**Target formation energy among crystals that contain barium**

The question here is which of the 9 crystals that contain barium comes to a formation energy of −1.592 eV/atom, to within 0.090 eV/atom. Calculations are done one candidate at a time, with PBEsol in GPAW.

Previous calculations supply the volume per atom of each candidate, shown in the table that follows.

| candidate | volume per atom (Å³) |
|---|---|
| Ba2FeTeO6 (Fm-3m) | 13.57 |
| BaAl2In2 (Imm2) | 25.84 |
| BaP2C (R-3m) | 33.52 |
| Ba2CdHgO4 (P4/mmm) | 20.24 |
| Ba3SnS4 (Pm-3m) | 30.21 |
| BaCaZrNbO6 (F-43m) | 13.59 |
| BaGa2Au3 (P-3m1) | 21.99 |
| Ba2TiRuO6 (P4/mmm) | 12.55 |
| Ba2SrIrO6 (Fm-3m) | 15.49 |

For crystals that contain barium, earlier results link a larger volume per atom to a higher formation energy in most cases, so candidates were chosen with this in mind.

The first candidate is BaGa2Au3, with a formation energy of −0.494 eV/atom. As the result exceeds the target, the next candidate has a smaller volume per atom. BaCaZrNbO6 (13.59 Å³) yields −3.073 eV/atom. Taking the last two results as points on a straight line places the target at a volume per atom near 18.41 Å³. With 20.24 Å³, Ba2CdHgO4 is the nearest remaining candidate. It gives −1.646 eV/atom. The search ends with this crystal, whose result is within the tolerance.